Finding the strain along [0001] under uniaxial stress at which Zn (hcp) reaches a target maximum zone-centre phonon frequency without LO shift

This search varies the strain along [0001] under uniaxial stress for Zn (hcp) until its maximum zone-centre phonon frequency without LO shift comes within 1.0 cm⁻¹ of 142.2 cm⁻¹. Each run uses PBEsol in the unnamed plane-wave code. Runs are possible only at -2, -1, 0, +1 and +2 %.

Starting at 0 %, the calculation returns 152.6 cm⁻¹.

This exceeds the target, but one result cannot say which way to move. A second run at +2 % gives 142.0 cm⁻¹. The result is close enough to the target of 142.2 cm⁻¹. The search stops here.